At which share of In replaced by Sc does the density of InN (zinc blende) come to 4.80 g/cm³ within 0.20 g/cm³? This was determined from a series of r2SCAN calculations performed with VASP 6.6.1. Runs are available at 0, 25, 50, 75 and 100 % and at no other settings.

The first run, at 100 %, gives 3.36 g/cm³. Since the first run was made at an extreme setting and the value obtained was too low, the remaining settings all lie on one side. Of these, 50 % is the next, and it gives 5.17 g/cm³. The target therefore lies between the results at 50 % and 100 %, so 75 %, which lies between them, was tried next. It gives 4.29 g/cm³. No available setting meets the tolerance. The target, 4.80 g/cm³, lies between the results for the neighbouring settings 50 % and 75 %, of which 50 % comes closer, at 5.17 g/cm³. Interpolating linearly between them places the target at approximately 61 %.